### Search among crystals that contain molybdenum for a crystal with a set Fermi velocity

It is to be found which of 9 crystals that contain molybdenum reaches a Fermi velocity of 5.8 ×10⁵ m/s to within 0.1 ×10⁵ m/s. For this, r2SCAN calculations in GPAW 26.7.0 are run on one candidate at a time. Prior to these calculations, all structures were relaxed with LDA. Known values of the mean atomic mass are available for every candidate, as listed here.

```
candidate              mean atomic mass (u)
NiMoSi (half-Heusler)                    61
IrMo (WC type)                          144
TiMo (CsCl type)                         72
TiAlMo2 (Heusler)                        67
TiMo (Cmme)                              72
TiMo (R-3m)                              72
AgMo (WC type)                          102
Ta3Mo (P4/mmm)                          160
TiMo (Cmmm)                              72
```

In choosing candidates, use is made of earlier results for crystals that contain molybdenum, in which a higher Fermi velocity was mostly found where the mean atomic mass was higher. A first calculation was made for TiMo (Cmme), giving 3.2 ×10⁵ m/s. Since the result was too low, Ta3Mo was chosen next for its higher mean atomic mass of 160 u. A value of 5.8 ×10⁵ m/s was obtained. The target of 5.8 ×10⁵ m/s is met by this crystal, so the search is ended here.